Search among crystals that contain calcium for a given minimum direct gap

For 12 crystals that contain calcium, the aim is to find one with a minimum direct gap of 11.00 eV (tolerance 0.20 eV). The minimum direct gap was obtained one candidate at a time, using GLLB-SC in GPAW. The structures used were not relaxed with the present method but had been relaxed earlier with PBEsol.

Values of mean atomic mass are known in advance for all candidates and are shown below.

| candidate | structure | mean atomic mass (u) |
|---|---|---|
| Ca2IN | R-3m | 55.27 |
| CaCdS2O8 | Amm2 | 28.72 |
| CaCdAsI | Pmm2 | 88.58 |
| CaSO4 | F-43m | 22.69 |
| CaTiO3 | Amm2 | 27.19 |
| CaV2O6 | C2/m | 26.44 |
| SrCaTi2O6 | Cmcm | 31.94 |
| CaZnO2 | P3m1 | 34.36 |
| SrCaO2 | P-6m2 | 39.92 |
| CaTi2PbO6 | P4/mmm | 43.90 |
| Sr2Ca2SiGe | Pmn2_1 | 59.35 |
| BaCaTi2O6 | P4/mmm | 36.91 |

Among crystals that contain calcium, minimum direct gap mostly falls as mean atomic mass rises according to earlier results. This trend was used to pick the next candidate.

The search begins with BaCaTi2O6. Its minimum direct gap comes out as 4.13 eV. Too low a value is obtained, so the search moves to a lower mean atomic mass. CaSO4, at 22.69 u, gives 10.95 eV. CaSO4 meets the target with 10.95 eV, after two runs.